For Lu (hcp), the shear strain ε_xz that brings the energy above the undeformed crystal to 1.6 meV/atom within 0.2 meV/atom was sought through calculations with PBE in the unnamed code. Runs are restricted to the settings +0.29, +0.57, +0.86, +1.14, +1.43, +1.71 and +2 %.

The search was begun at +2 %, where 4.5 meV/atom was obtained. Because the energy rises as the crystal is deformed further, a value that is too high indicates on which side the next setting should lie. Accordingly, +1.43 % was tried, with a result of 2.3 meV/atom.

Since the last step approached the target without reaching it, the setting was moved further, to +1.14 %, yielding 1.5 meV/atom. With this, the target was reached to within the tolerance after three runs in total.